# Setting the strain normal to the plane of WSeS (P6_3mc) by means of biaxial strain in the (0001) plane

This section looks for the biaxial strain in the (0001) plane that gives WSeS (P6_3mc) a strain normal to the plane of 0.93 %, within 0.09 %. All runs use optB88-vdW in VASP. Calculations are available only at -2, -1, +1 and +2 %.

At +2 %, the first run gives -0.92 %.

A result that is too low calls for a change of setting. The change is chosen because a crystal that is stretched in a plane usually gets thinner across it. -1 % is taken next. It yields 0.47 %.

A linear estimate gives about -2.0 %. The run is made at -2 %, as close as the settings allow. The result is 0.95 %.

This value is close enough to the target. The search is complete.